**A search among crystals that contain iron for a given longitudinal speed of sound**

The task is to identify which of 10 crystals that contain iron has a longitudinal speed of sound within 0.06 km/s of 5.03 km/s, calculating the longitudinal speed of sound with PET-OMat-S in UPET for one candidate at a time. The mean atomic mass of each candidate, known beforehand, is listed here.

```
candidate	structure	mean atomic mass (u)
FeCoNi2	P4mm	58.04
Fe2CoNi	Cmmm	57.33
Fe3CoPt4	C2/m	125.85
Ti2VFe3	P-3m1	52.37
Fe3Ni4Pt	Pmmm	74.67
MnFeNi6	Fm-3m	57.87
FePt	P4/mmm	125.46
AlFe2Sn	R-3m	64.35
FeCoNi2	P4/mmm	58.04
RbFeTe2	C2/c	99.13
```

Within crystals that contain iron, earlier results link a higher mean atomic mass to a lower longitudinal speed of sound in most cases. Candidates are chosen with this in mind.

The search begins with FeCoNi2 (P4/mmm), which gives 5.95 km/s.

Too high. Next is Fe3Ni4Pt, whose mean atomic mass is higher at 74.67 u. Result: 5.21 km/s.

Since the value is above the target, the next candidate has a higher mean atomic mass: RbFeTe2 at 99.13 u, giving 2.06 km/s.

Based on the results so far and the search rule, the wanted crystal should have a mean atomic mass between 74.67 u and 99.13 u. None of the untried candidates lies in this range. The closest result was that of Fe3Ni4Pt, at 5.21 km/s.